Here we search for the biaxial strain in the (10-10) plane that gives Y2O3 (P-3m1) a minimum optical phonon frequency of 117.50 cm⁻¹, with a tolerance of 0.30 cm⁻¹, by running CHGNet 0.3.0 calculations in the chgnet package. Runs are available at -2, -1, 0, +1 and +2 % and at no other settings.

Starting at +2 %, the calculation returns 112.96 cm⁻¹. The value from the first run, made at the end of the range, is too low. The remaining settings all lie on one side, so 0 % comes next. It yields 117.46 cm⁻¹. This lies within the tolerance, so we are done.